A worked search: volume per atom across crystals that contain gallium

In this example we search 16 crystals that contain gallium for one with a volume per atom of 13.00 Å³, within 0.70 Å³. Each candidate's volume per atom is calculated in turn with PET-OMat-S in UPET.

Before we start, here is the mean atomic mass of each candidate, which is known in advance.

| candidate | structure | mean atomic mass (u) |
|---|---|---|
| GaAlAs2 | I-42d | 61.6 |
| AlGaIn2O6 | R3 | 42.2 |
| GaInBN3 | Imm2 | 39.6 |
| AlGa2As3 | P6_3mc | 65.2 |
| YSc8Ga2BiN12 | C2/m | 40.2 |
| AlGa4Sb2As3 | R3m | 77.4 |
| LaGaO3 | Pnma | 51.3 |
| Ga5Sb4P | R3m | 86.7 |
| GaNiSn | I4mm | 82.4 |
| Ga4InN5 | R3m | 46.4 |
| Al3Ga2In3P3N5 | Cm | 45.5 |
| ZnGa2S4 | Cccm | 47.6 |
| GaIn6P7 | R3m | 69.7 |
| GaIn2BiSb2 | Imm2 | 125.3 |
| AlGa4As3N2 | R3m | 55.9 |
| AlGa2P3O12 | C2 | 25.1 |

In earlier results for crystals that contain gallium, the mean atomic mass and the volume per atom mostly rise together, with a higher mean atomic mass going with a larger volume per atom. This tells us which candidate to pick.

First, GaAlAs2: the calculation gives 23.68 Å³. We are above the target, so we go to AlGa2P3O12, whose mean atomic mass is lower at 25.1 u. This gives 13.64 Å³. This is close enough, so this crystal is our answer after two runs.